**Exercise: searching films with (001) faces that contain indium for a wanted surface energy**

Exercise: which of 10 films with (001) faces that contain indium has a surface energy of 0.50 J/m², within 0.04 J/m²? The surface energy is calculated with PBEsol in GPAW, one candidate at a time. Each candidate's mean nearest-neighbour distance is known from earlier calculations and is shown in the table.

| candidate | crystal structure | film | mean nearest-neighbour distance (Å) |
|---|---|---|---|
| GaInS3(001) | C2/m | 14.0 Å | 2.3543 |
| InS(001) | Pnnm | 3.9 Å | 2.5198 |
| InBi(001) | P4/nmm | 14.7 Å | 3.0688 |
| NbInO4(001) | P2/c | 7.7 Å | 1.9196 |
| Ca3In2As4(001) | Pnnm | 6.5 Å | 2.7515 |
| ScInN2(001) | I4_1/amd | 4.5 Å | 2.1893 |
| InN(001) | rock salt | 9.3 Å | 2.3017 |
| InI(001) | Cmcm | 7.0 Å | 3.2059 |
| InAs(001) | rock salt | 11.3 Å | 2.7684 |
| Sc4InN5(001) | I4/m | 4.5 Å | 2.1489 |

What do earlier results tell us? For films with (001) faces that contain indium, the surface energy is mostly lower when the mean nearest-neighbour distance is larger. We pick candidates with this in mind. We start with ScInN2(001). The result is 1.09 J/m². The value is above the target. The next candidate should have a larger mean nearest-neighbour distance. We take InAs(001), whose mean nearest-neighbour distance is 2.7684 Å. The result is 0.40 J/m². The last two results define a straight line. On it, the target falls at a mean nearest-neighbour distance of about 2.6845 Å. Ca3In2As4(001) comes closest, with 2.7515 Å, and gives 0.89 J/m². The results so far and the search rule place the wanted mean nearest-neighbour distance between 2.7515 Å and 2.7684 Å. None of the untried candidates has a mean nearest-neighbour distance in that range. The closest result was that of InAs(001), at 0.40 J/m². The search ends here after three runs.